Selection of a crystal with a target bulk modulus from crystals that contain zirconium

From a set of 16 crystals that contain zirconium, a crystal with a bulk modulus of 172.63 GPa, allowing a deviation of 6.00 GPa, is to be found. Each candidate is calculated individually in UPET 0.3.1 at the PET-OMat-S level.

The formation energy of each candidate, known from earlier calculations, is listed below.

| candidate | structure | formation energy (eV/atom) |
|---|---|---|
| ZrCoP | half-Heusler | -1.00 |
| ZrTi2CN2 | P3m1 | -1.47 |
| Zr2HfTi2N5 | Immm | -1.77 |
| ZrHf3N4 | Cmmm | -1.81 |
| ZrNb5CN5 | P3m1 | -1.06 |
| ZrTaCu2 | Pmma | 0.03 |
| Zr2NbWC4 | C2/m | -0.61 |
| Zr4Hf3N7 | C2/m | -1.82 |
| ZrTiN2 | P4/mmm | -1.73 |
| Zr2ZnPd | P4/mmm | -0.43 |
| ZrTiH2 | Pmm2 | -0.39 |
| ZrVN2 | P-6m2 | -1.28 |
| Zr3HfAl2C2 | P3m1 | -0.71 |
| ZrCr2N3 | I4/mmm | -0.85 |
| ZrTi2N3 | C2/m | -1.75 |
| ZrHfN | Pm | -1.30 |

Candidates are selected using a trend found in earlier results for crystals that contain zirconium: those with a higher formation energy mostly have a lower bulk modulus. As the first candidate, ZrTi2CN2 is calculated, and its bulk modulus comes out as 248.48 GPa. This result is above the target, so a crystal with a higher formation energy is taken next: Zr3HfAl2C2, whose formation energy is -0.71 eV/atom. It gives 122.29 GPa. A linear estimate from the last two results places the target near a formation energy of -1.01 eV/atom. The closest remaining candidate is ZrCoP, at -1.00 eV/atom, which yields 170.02 GPa. This is within the tolerance around the target of 172.63 GPa, so this crystal is the one sought. The search is ended after three runs.